We sought, among 11 crystals of space group I4/mmm that contain nitrogen, a crystal with a basal-plane product of resistivity and mean free path of 9.124 ×10⁻¹⁶ Ω m², within 0.700 ×10⁻¹⁶ Ω m². The basal-plane product of resistivity and mean free path was calculated for one candidate at a time with PBEsol in the unnamed plane-wave code. The table below gives the volume per atom of each candidate, taken from earlier calculations.

| candidate | volume per atom (Å³) |
|---|---|
| Hf3C2N | 12.0 |
| CsN2 | 24.8 |
| HfTi2N3 | 10.1 |
| Ti2VCN2 | 9.1 |
| Nb2VCN2 | 10.1 |
| Nb3CN2 | 10.7 |
| Ti3C2N | 9.7 |
| Ti3CN2 | 9.5 |
| RbN2 | 20.9 |
| ZrTi2N3 | 10.3 |
| Zr3C2N | 12.4 |

The choice of the next candidate draws on earlier results for crystals of space group I4/mmm that contain nitrogen, in which a larger volume per atom was mostly accompanied by a larger basal-plane product of resistivity and mean free path. We began with RbN2, obtaining a basal-plane product of resistivity and mean free path of 22.882 ×10⁻¹⁶ Ω m². As the result exceeds the target, we turned to Nb3CN2, whose volume per atom is smaller (10.7 Å³). The calculated value is 4.974 ×10⁻¹⁶ Ω m². A straight line through the last two results puts the target at a volume per atom of about 13.1 Å³. Of the remaining candidates, Zr3C2N comes closest (12.4 Å³), and it gives 13.798 ×10⁻¹⁶ Ω m². Joining the last two points by a straight line suggests a volume per atom of roughly 11.5 Å³. We therefore calculated Hf3C2N (12.0 Å³), the closest of those left, obtaining 12.977 ×10⁻¹⁶ Ω m². After four runs, the search was stopped without a match. On the basis of the results obtained and the rule used to guide the search, the crystal sought should have a volume per atom between 10.7 Å³ and 12.0 Å³, but none of the untried candidates falls within this range. The closest value found was that of Hf3C2N, at 12.977 ×10⁻¹⁶ Ω m².